Our question is at what biaxial strain in the (001) plane the minimum direct gap of GaAs (zinc blende) reaches 0.790 eV, allowing a tolerance of 0.020 eV. To answer it, we run calculations with rSCAN in GPAW. Only -1.5, -0.75, 0, +0.75 and +1.5 % are available as settings for the runs, and any answer must be chosen from among them.

At 0 %, the starting point of the search, the result is 0.917 eV.

That lies above the target, and one run alone cannot tell us the direction. A second run at -0.75 % gives 0.956 eV.

The direction of the last step was wrong, so we switch to the other side with a run at +0.75 %. This yields 0.792 eV.

The result lies within the tolerance, which means the search is finished. Reaching 0.790 eV took three runs.